## Searching crystals that contain tantalum for a target elastic constant C33

We calculate the elastic constant C33 of 14 crystals that contain tantalum with PBEsol in the unnamed plane-wave code, one candidate at a time, until one comes within 30.00 GPa of 369.13 GPa.

Earlier calculations give the volume per atom of all candidates, collected in the following table.

```
candidate	structure	volume per atom (Å³)
Na3TaSe3S	R3m	43.7
TaReMoP3	P-6	14.4
Ta2WCN2	P3m1	10.6
TaW2N3	P-62m	10.2
TaNbC2	P-3m1	11.6
SrCaTa2O6	P4/mmm	12.8
TaCo2Ir	P4/mmm	12.7
ZrTaNb2N4	P-6m2	10.7
Hf2TaC2N	P3m1	11.6
LiTaCu2Te4	P-42m	27.6
TiTaAl5Mo	P4/mmm	15.6
YTaC2	R-3m	12.8
BaTa2Al2Pb3O12	I4mm	12.3
Ta2Nb2VN5	P-6m2	10.2
```

For crystals that contain tantalum, earlier calculations suggest that as volume per atom rises, elastic constant C33 tends to fall. The choice of the next candidate follows this trend.

First up is ZrTaNb2N4. The calculation gives an elastic constant C33 of 649.64 GPa.

We need to come down, so we try TiTaAl5Mo, whose volume per atom of 15.6 Å³ is larger. The calculation gives 201.73 GPa.

The last two results, joined by a straight line, point to a volume per atom near 13.8 Å³. Running TaReMoP3, whose volume per atom of 14.4 Å³ is the nearest among those left, gives 496.77 GPa.

The search ends here without a match. Based on the results so far and the rule that guided the search, the wanted crystal should have a volume per atom between 14.4 Å³ and 15.6 Å³, but none of the untried candidates falls in that range. The closest result came from TaReMoP3, at 496.77 GPa.